Calculations with PBE in CP2K 2026.2 determine at which share of In replaced by Al the band gap of YSc4In3N8 (Pm) reaches 1.157 eV, to within 0.030 eV. Only the settings 0, 33.3, 66.7 and 100 % can be computed.

At 33.3 %, the first run yields 0.948 eV. This is too low, and a single run does not show which way to go. A second run at 66.7 % gives 0.797 eV. The step took the value away from the target. Going to 0 % instead gives 1.167 eV. This matches the target within the tolerance. The search ends here, after three runs.

The runs, in the order performed, are as follows.

| share replaced (%) | band gap (eV) |
|---|---|
| 33.3 | 0.948 |
| 66.7 | 0.797 |
| 0 | 1.167 |